Biaxial strain in the (001) plane as a control parameter for the density of BaSrZrSnO6 (F-43m)

For BaSrZrSnO6 (F-43m), the biaxial strain in the (001) plane required to bring the density to 6.23 g/cm³, within 0.02 g/cm³, was established by a series of SevenNet-l3i5+D3(BJ) calculations with SevenNet. The available settings are restricted to -1.2, 0, +1.2 and +2.4 %.

At 0 %, a value of 6.11 g/cm³ was obtained.

The value obtained so far was too low. Since stretching a crystal usually lowers its density, the search moved to -1.2 %, which gave 6.22 g/cm³. With this value, the target is reproduced within the tolerance, and the search was terminated.